## Target density of LaScO3 (P-6m2): scan over pressure

This search looked for the pressure at which LaScO3 (P-6m2) had a density of 4.269 g/cm³, within 0.010 g/cm³. All runs used PBEsol in Quantum ESPRESSO 7.5. Only the settings 0, 1.5, 3 and 6 GPa were accessible to the calculations.

We started at 0 GPa, which gave 4.210 g/cm³. Because pressure raises the density, a value that was too low pointed towards 3 GPa. The run at 3 GPa gave 4.316 g/cm³. A linear estimate from the last two runs put the target at about 1.7 GPa, so we ran at 1.5 GPa, the closest setting available. It gave 4.264 g/cm³. This was close enough to the target, and we stopped the search at that point.

Each run described above appears in the table that follows, in the order in which it was carried out.

| pressure (GPa) | density (g/cm³) |
|---|---|
| 0 | 4.210 |
| 3 | 4.316 |
| 1.5 | 4.264 |